Crystals of space group Pnma: looking for a chosen formation energy

Among 10 crystals of space group Pnma, we want one whose formation energy comes to -2.59 eV/atom, within 0.05 eV/atom. Calculations run one candidate at a time with PBE in Quantum ESPRESSO 7.5. We already have the mean atomic mass for all candidates, as listed below.

\begin{tabular}{lr}
\hline
candidate & mean atomic mass (u) \\
\hline
CaZrS3 & 45.5 \\
TaTlS3 & 96.3 \\
SrCO3 & 29.5 \\
ScNiP & 44.9 \\
CsPbBr3 & 116.0 \\
CaCO3 & 20.0 \\
BaCO3 & 39.5 \\
ScHO2 & 19.5 \\
VO2 & 27.6 \\
MgCO3 & 16.9 \\
\hline
\end{tabular}

Past results for crystals of space group Pnma point the way: a higher mean atomic mass has mostly come with a higher formation energy, and the choice follows from that.

1. We start with CsPbBr3, which gives a formation energy of -1.42 eV/atom.
2. Being too high, this points towards a lower mean atomic mass. The candidate CaZrS3, with a mean atomic mass of 45.5 u, gives -1.78 eV/atom.
3. The result is too high, so the next mean atomic mass should be lower. ScHO2 has 19.5 u. It gives -2.61 eV/atom.

That matches the target of -2.59 eV/atom, and the search ends after three runs.